### ZnS (P6_3mc): biaxial strain in the (0001) plane required for a target band gap

The biaxial strain in the (0001) plane is sought at which ZnS (P6_3mc) has a band gap of 1.78 eV, within 0.02 eV, using calculations with LDA in GPAW 26.7.0. Before these calculations, the structures were relaxed with PBEsol. Runs could be performed at 0, +1.2, +2.4 and +3.6 % and at no other settings.

Starting at +3.6 %, the result is 1.66 eV. The first run, at the extreme end of the available settings, gives a value below the target, so only the settings on one side remain. The next is +1.2 %, which gives 1.91 eV. By a linear estimate from the last two runs, the target lies at about +2.4 %. The nearest setting, +2.4 %, yields 1.78 eV. With this value inside the tolerance, no further runs are needed.